### Searching crystals of space group Imm2 that contain silicon for a crystal with a wanted minimum optical phonon frequency

Using MACE with MACE-MPA-0, we calculate the minimum optical phonon frequency of 11 crystals of space group Imm2 that contain silicon, one at a time, until one reaches 69.8 cm⁻¹ within 3.0 cm⁻¹. We start from the bulk modulus of the candidates, as found in earlier calculations.

\begin{tabular}{lr}
\hline
candidate & bulk modulus (GPa) \\
\hline
ZnSiO3 & 193.60 \\
SiGe2SnO8 & 211.29 \\
Si2Ge3Sn & 64.35 \\
Mg2SiH2O5 & 68.87 \\
VSi4C5 & 194.45 \\
NbSi4C5 & 194.47 \\
SrZn2Si2 & 57.16 \\
CoNiIrSi6 & 170.55 \\
TaSi4C5 & 183.63 \\
V3Co2RuSi3 & 137.34 \\
Zr3Si3N8 & 139.15 \\
\hline
\end{tabular}

Since earlier results for crystals of space group Imm2 that contain silicon mostly pair a higher bulk modulus with a higher minimum optical phonon frequency, we choose candidates accordingly.

Zr3Si3N8 comes first, and its minimum optical phonon frequency is 77.7 cm⁻¹.

To bring the value down, the search moves to a lower bulk modulus and takes Mg2SiH2O5 (68.87 GPa), which gives 84.3 cm⁻¹.

Against expectation, Mg2SiH2O5 moved the result away from the target. The bulk modulus is clearly only part of the picture, and we continue. To bring the value down, the search moves to a lower bulk modulus and takes SrZn2Si2 (57.16 GPa), which gives 68.8 cm⁻¹.

With this result the crystal meets the target of 69.8 cm⁻¹, and we stop after three runs.